This search finds the strain along [001] under uniaxial stress for which TiN (rock salt) reaches a volume per atom of 9.657 Å³, with a tolerance of 0.010 Å³. Runs use MEAM in LAMMPS 22 Jul 2025. The answer must come from runs at -2, -1, 0, +1 and +2 %, since these are the only settings that can be computed.

Starting at 0 % gives 9.521 Å³.

The current value is too low, and stretching a crystal usually gives it more volume. The search therefore moves to +2 %. The result there is 9.663 Å³.

The result lies within the tolerance, and no further runs are needed.